**Search over pressure for a target lattice parameter c of AlBN2 (P3m1)**

The question addressed is at which pressure the lattice parameter c of AlBN2 (P3m1) reaches 9.2935 Å, within 0.0090 Å. This is answered by PBE calculations in VASP 6.6.1. The runs are limited to 0, 5, 10 and 20 GPa, and no other settings can be calculated.

A first run was made at 0 GPa, giving 9.3915 Å.

It is known that pressure usually shortens the lattice parameters. As the current value is too high, 5 GPa is chosen for the next run, and a value of 9.3423 Å is obtained.

The linear estimate based on the last two runs is about 10.0 GPa. Since 10 GPa is the nearest available setting, it was chosen, giving 9.2968 Å.

This agrees with the target of 9.2935 Å within the tolerance. The search is therefore completed, after three runs.